This search concerns Ta3AgW4 (Pm): which pressure gives a density of 17.676 g/cm³, within 0.050 g/cm³? Each run is an EAM calculation in LAMMPS 22 Jul 2025. We can only run the calculations at 0, 5, 10 and 15 GPa.

The first run, at 0 GPa, gives 16.940 g/cm³. So far the result is too low. We know that pressure raises the density, so the next run uses 5 GPa. It gives 17.303 g/cm³.

Following a straight line through the two latest results, the target should lie near 10.1 GPa. The run at 10 GPa, the nearest setting, gives 17.651 g/cm³. That result is close enough to the target of 17.676 g/cm³, and we stop after three runs.